# Finding the biaxial strain in the (010) plane for a target in-plane stress in Nb4As3P (C2)

At which biaxial strain in the (010) plane does the in-plane stress of Nb4As3P (C2) come to -3.7 GPa, within 0.5 GPa? This is answered with calculations in UPET 0.3.1, using PET-MAD-S 1.6+D3(BJ). We can run calculations at the following settings only: -1.6, -0.8, +0.8 and +1.6 %.

The search starts at +1.6 %. The result is 4.8 GPa.

At this point the value is too high. The relevant fact is that more stretching needs more tensile stress. This points to -0.8 % as the next setting. The run gives -2.5 GPa.

The last step went the right way but not far enough. The next run is at -1.6 %, further on. It gives -5.2 GPa.

Settings -1.6 % and -0.8 % sit next to each other in the range. Their results bracket the target of -3.7 GPa. Yet both are outside the tolerance. We report -0.8 % as the closest, with -2.5 GPa. A linear estimate between them gives about -1.16 %.